The biaxial strain in the (0001) plane required for the density of WS2 (P6_3/mmc) to reach 7.49 g/cm³, within a tolerance of 0.03 g/cm³, is located by a series of PBE+D3(BJ) runs in GPAW. The search was confined to the discrete settings -1.5, 0, +1.5 and +3 %.

At 0 %, a value of 7.89 g/cm³ is obtained. Because stretching a crystal usually lowers its density and the current value was too high, +3 % was chosen for the next run, giving 7.51 g/cm³. The target of 7.49 g/cm³ is thus met within the tolerance, and no further runs were required.